The question was which of 13 crystals that contain gallium had a minimum direct gap of 2.7 eV, within 0.1 eV. I calculated the minimum direct gap for one candidate at a time with r2SCAN in VASP. All structures had been relaxed with PBEsol first, and the calculations here were done on those. For every candidate the mean atomic mass was already available, as listed below.

```
candidate   structure  mean atomic mass (u)
Al3GaSb4        P-43m                 79.71
AlGa2P2N         Imm2                 40.40
Al5GaAs6         Pmm2                 54.51
Y2Sc3GaN6        P3m1                 38.87
Al2Ga2As3P        R3m                 56.14
ScGa3O6            R3                 35.01
Al3GaS6            R3                 34.30
AlGaSe3          C2/m                 66.72
ScGaN2           P2/m                 35.67
Ga4InP5           R3m                 54.86
Ga3In2P5          R3m                 59.37
ScAl2GaN4        R-3m                 28.08
Ga2InBiO6       P-3m1                 55.92
```

Earlier results for crystals that contain gallium showed that those with a higher mean atomic mass mostly had a smaller minimum direct gap, so I used that to guide the choice.

1. First I calculated Al2Ga2As3P. Its minimum direct gap was 1.7 eV.
2. The result was below the target, so the next candidate needed a lower mean atomic mass. I chose AlGa2P2N (40.40 u), which gave 0.7 eV.
3. The step to AlGa2P2N led away from the target, against expectation, so the mean atomic mass did not tell the whole story. The search continued. Since the value was too low, I went for ScAl2GaN4, with a lower mean atomic mass of 28.08 u. It came out at 2.7 eV.

That matched the target of 2.7 eV within the tolerance, which made this crystal the answer.